## A target mean nearest-neighbour distance among crystals that contain fluorine

The question is which of 11 crystals that contain fluorine has a mean nearest-neighbour distance of 3.1597 Å, within 0.0400 Å. The mean nearest-neighbour distance is calculated one candidate at a time with SevenNet-0+D3(BJ) in SevenNet. The table below lists the mean atomic mass of each candidate, which is already known.

| candidate | mean atomic mass (u) |
|---|---|
| Cs3TeF (Pm-3m) | 109.07 |
| KNaF2 (R-3m) | 25.02 |
| SbI3Cl2F6 (P-1) | 57.28 |
| LiBF4 (Cmcm) | 15.62 |
| BaIF (P4/nmm) | 94.41 |
| Ca2SnPbF8 (P4mm) | 46.50 |
| Rb2MgF4 (I4/mmm) | 38.75 |
| BaSrF4 (R-3m) | 50.16 |
| K2HgF4 (I4/mmm) | 50.68 |
| Cs2InAgF6 (Fm-3m) | 60.25 |
| BiF3 (Pnma) | 66.49 |

Within crystals that contain fluorine, the mean atomic masses and mean nearest-neighbour distances from earlier results mostly rise together. A higher mean atomic mass thus points to a larger mean nearest-neighbour distance. This guides which candidate is tried next.

The search begins with BiF3, which gives a mean nearest-neighbour distance of 2.3994 Å. The result falls short of the target. So we choose Cs3TeF, whose mean atomic mass is higher at 109.07 u. Its result is 3.1475 Å. This matches the target of 3.1597 Å within the tolerance. It is the crystal that was sought.